Here we search 12 crystals that contain sulfur for one with a minimum direct gap of 0.838 eV, with a tolerance of 0.080 eV. Each step is a PBE+D3 calculation in CP2K for a single candidate. Before these calculations, the crystal structures had been relaxed with a different method, PBE+D3(BJ).

Before starting, it helps to list what we already know: the mean atomic mass of every candidate.

| candidate | mean atomic mass (u) |
|---|---|
| Al2SeS (P-6m2) | 41.25 |
| Sn4SeS7 (Cm) | 64.85 |
| As2Se3S11 (P-1) | 46.21 |
| In4TeSeS2 (P3m1) | 91.25 |
| SnSeS (Cm) | 76.58 |
| GaInS2 (P-6m2) | 62.17 |
| Au2SO4 (Fddd) | 70.00 |
| Al2SeS (R3m) | 41.25 |
| In2SeS (R3m) | 85.17 |
| GaInS2 (P-3m1) | 62.17 |
| Sb4S4I3Br (Pm) | 89.66 |
| Bi2Sb2Te5S (Pm) | 133.15 |

When we look at earlier results for crystals that contain sulfur, a higher mean atomic mass tends to go with a smaller minimum direct gap. That gives us a sensible way to choose.

We start with Sn4SeS7. The calculation gives 1.132 eV. Too high. The next candidate should have a higher mean atomic mass, so we take SnSeS, at 76.58 u, and get 0.837 eV. This is within the tolerance of the target, so this crystal is the one we were looking for.